# A crystal with a target ionisation energy from a set of films with (11-20) faces that contain germanium

The aim is to find which of 9 films with (11-20) faces that contain germanium has an ionisation energy of 4.63 eV, within 0.03 eV. The ionisation energy is calculated with PBEsol in VASP 6.6.1, one candidate at a time. Earlier calculations provide the band gaps below for the candidates.

| candidate | crystal structure | film | band gap (eV) |
|---|---|---|---|
| GeSn2C(11-20) | R3m | 7.8 Å | 0.16 |
| GeSiC2(11-20) | R3m | 7.9 Å, H-capped | 2.07 |
| Sc2CuGeN4(11-20) | P-6m2 | 6.8 Å | 0.21 |
| Ge2TeSe(11-20) | R3m | 8.2 Å | 0.56 |
| GeSn2Te2Se(11-20) | P3m1 | 6.4 Å | 0.32 |
| Si3GeSn2(11-20) | P3m1 | 4.1 Å, H-capped | 1.94 |
| GePb4Te4Se(11-20) | R3m | 8.8 Å | 0.75 |
| Si2GeSnC2(11-20) | P3m1 | 3.5 Å | 0.58 |
| Mg3Zn5Ge2O10(11-20) | – | 8 Å, Ge at the surface | 2.19 |

Among films with (11-20) faces that contain germanium, a larger band gap has mostly gone with a higher ionisation energy in earlier results. The search uses this as a guide.

GeSn2Te2Se(11-20) comes first and gives 4.53 eV. The result is too low. Next is Si2GeSnC2(11-20), whose band gap is larger (0.58 eV), giving 4.75 eV. A linear estimate from the last two results gives a band gap of about 0.44 eV. The closest remaining candidate, Ge2TeSe(11-20) at 0.56 eV, yields 4.71 eV. After three runs, the search ends without a match. The results so far and the rule guiding the search place the wanted band gap between 0.32 eV and 0.56 eV, and no untried candidate falls in that range. The closest result was that of Ge2TeSe(11-20), at 4.71 eV.